The task: find the biaxial strain in the plane normal to [001] at which TiSi2 (Fddd) has a pressure of -8.6 GPa, within 0.7 GPa. We calculate with r2SCAN in the unnamed code. We restrict the search to -4.81, -0.52, +0.9, +2.23, +3.24, +3.56 and +4.91 %, since these are the only settings at which a run is possible.

The first run, at +2.23 %, gives -4.4 GPa. The value so far is too high. Since stretching a crystal lowers the pressure in it, we move to +3.24 %, which gives -6.0 GPa. A straight line through the last two runs reaches the target at about +4.88 %. The nearest available setting is +4.91 %, which gives -8.3 GPa. We are now within the tolerance, so no further run is needed. The search takes three runs in total.

All runs from the steps above appear below, listed in the order we made them.

```json
[
  {"strain (%)": 2.23, "pressure (GPa)": -4.4},
  {"strain (%)": 3.24, "pressure (GPa)": -6.0},
  {"strain (%)": 4.91, "pressure (GPa)": -8.3}
]
```